The maximum atomic spin moment of MnTe (NiAs type) is calculated at several values of biaxial strain in the (11-20) plane with PBEsol in CP2K 2026.2, until it reaches 4.323 μB to within 0.006 μB. Runs can be carried out at 0, +1, +2 and +3 %, and nowhere in between.

Starting at +2 %, the result is 4.284 μB. This is too low, and a single run does not show which way to move, so a second run is made at +3 %. It gives 4.320 μB. This lies within the tolerance, so the search ends here.